**Which of the crystals of space group Pm-3m has the density I am after**

Question for this entry: which of the 11 crystals of space group Pm-3m reaches a density of 1.7 g/cm³ (within 0.4 g/cm³)? Each candidate gets its own r2SCAN calculation in the unnamed plane-wave code. For each candidate I already have the mean atomic mass:

| candidate | mean atomic mass (u) |
|---|---|
| Y | 88.91 |
| La | 138.91 |
| Be | 9.01 |
| Lu | 174.97 |
| Nb | 92.91 |
| Na3HSe | 29.79 |
| ScPt3Sb | 150.39 |
| V | 50.94 |
| Rh | 102.91 |
| Ni | 58.69 |
| Cs | 132.91 |

Among crystals of space group Pm-3m, a higher mean atomic mass has mostly gone with a higher density in earlier results, so I let that guide the choice.

1. For Ni, the first candidate, the result is 8.0 g/cm³.
2. Too high. I moved to Be, whose mean atomic mass is lower (9.01 u), and got 1.5 g/cm³.

Close enough to 1.7 g/cm³. This is the one.